The aim is to find the pressure at which the density of MgO (P6_3/mmc) reaches 3.239 g/cm³, within 0.010 g/cm³. Calculations with r2SCAN in the unnamed plane-wave code are used to answer this. Runs can be performed at 0, 4, 8, 12 and 16 GPa, and at no settings in between.

A first calculation at 0 GPa returns 3.042 g/cm³. At this point the result is too low. It is known that pressure raises the density. This points the search toward 8 GPa, where the value is 3.205 g/cm³. Moving on in the same direction, the next run at 12 GPa yields 3.279 g/cm³, as the previous step was not large enough. Both neighbouring settings, 8 GPa and 12 GPa, miss the tolerance, although the target of 3.239 g/cm³ lies between their results. The search therefore reports 8 GPa as the closest, with 3.205 g/cm³. Interpolating linearly between the two results gives an estimate of about 9.8 GPa.

All runs are collected in the following table in the order in which they were carried out.

```
pressure (GPa),density (g/cm³)
0,3.042
8,3.205
12,3.279
```